The question is at which pressure the volume per atom of VAl3 (I4/mmm) reaches 14.1 Å³, within 0.1 Å³. I answered it with PET-MAD-S 1.6 calculations in UPET. We can run the calculations at 0, 3, 6 and 12 GPa and at no other setting.

At 0 GPa, the first calculation gives 14.4 Å³. So far the value is too high. The next setting follows from the fact that pressure lowers the volume per atom, which points to 6 GPa. Its result is 13.8 Å³. Drawing a straight line through the last two results gives roughly 3.0 GPa. The next run is at 3 GPa, the nearest available setting, and gives 14.1 Å³. This is close enough to 14.1 Å³, and the search ends after three runs.

Here are all the runs described above, in the order they were made:

\begin{tabular}{lr}
\hline
pressure (GPa) & volume per atom (Å³) \\
\hline
0 & 14.4 \\
6 & 13.8 \\
3 & 14.1 \\
\hline
\end{tabular}